PBEsol calculations with VASP locate the biaxial strain in the (11-20) plane giving Hg (P6/mmm) a Fermi velocity of 11.138 ×10⁵ m/s (tolerance 0.009 ×10⁵ m/s). Calculations are available only at -1.5, -1, -0.5 and 0 %.

Starting at 0 % gives 11.313 ×10⁵ m/s. The first run, at an extreme setting, gave a value too high, so only settings on one side remain. -1 % is next and gives 11.232 ×10⁵ m/s. The last step did not go far enough. The next run, at -1.5 %, gives 11.132 ×10⁵ m/s. The result lies within tolerance, so the search stops after three runs.